To find which of 11 crystals of space group Imm2 reaches a transverse speed of sound of 1.4 km/s (within 0.1 km/s), I calculated candidates one after the other using PET-OMat-S in UPET.

I have listed the mean nearest-neighbour distance for every candidate below, as known from earlier calculations.

```
candidate    mean nearest-neighbour distance (Å)
GaIn4SbAs4                                 2.625
Ga2In3Sb4As                                2.728
Nb2AsP                                     2.571
CuAuSn2                                    2.677
Al2GaSb2As                                 2.563
MgCdHg3Te5                                 2.861
Hg5TeSe2S2                                 2.683
Al5Sb4P                                    2.574
MoSi2C3                                    1.911
LaPrAl2Si2                                 2.717
Ga3SbAsP                                   2.495
```

Among crystals of space group Imm2, a larger mean nearest-neighbour distance has mostly gone with a lower transverse speed of sound in earlier results. That steered which candidate I picked next.

Starting with Ga2In3Sb4As, I got a transverse speed of sound of 2.0 km/s. With the result too high, MgCdHg3Te5 came next because of its larger mean nearest-neighbour distance (2.861 Å). It gave 1.5 km/s. That matches the target of 1.4 km/s, so the search among the crystals ended here after two runs.